# A search among crystals of space group P3m1 for a crystal with a given volume per atom

This protocol describes a search through 11 crystals of space group P3m1 for a volume per atom of 23.8 Å³, within 0.5 Å³. The candidates are calculated one by one with VASP 6.6.1 at the r2SCAN+D3(BJ) level.

For every candidate, the mean atomic mass is known beforehand. It is given in the following table.

```
candidate,mean atomic mass (u)
TaNbTe2Se2,114.50
Ga5SbTe7Se2,101.43
NbW3Se3S5,86.80
Zr2Hf3Te5S5,101.08
Y2Bi2SbCl,125.50
NbWSe2S2,83.13
GaB5P3N3,21.56
Al2GaInP4,45.30
Ge11C,67.58
GaB3PN3,21.89
Hf2TiSe5S,92.42
```

Previous results for crystals of space group P3m1 suggest a rule we can use here: a higher mean atomic mass mostly comes with a larger volume per atom. We pick candidates accordingly. Run 1: GaB5P3N3, which gives 9.7 Å³. We are below the target and go to a higher mean atomic mass: the calculation for Ga5SbTe7Se2, with a mean atomic mass of 101.43 u, yields 26.6 Å³. From a linear estimate through the two most recent results, the target should lie at a mean atomic mass of about 88.20 u. The next candidate is NbW3Se3S5, with 86.80 u, and it gives 19.2 Å³. Joining the two latest results by a straight line, we expect the target near a mean atomic mass of 95.89 u. We take Hf2TiSe5S, whose mean atomic mass of 92.42 u is nearest, and obtain 23.6 Å³. The search ends with Hf2TiSe5S, whose value of 23.6 Å³ meets the target of 23.8 Å³, after four runs.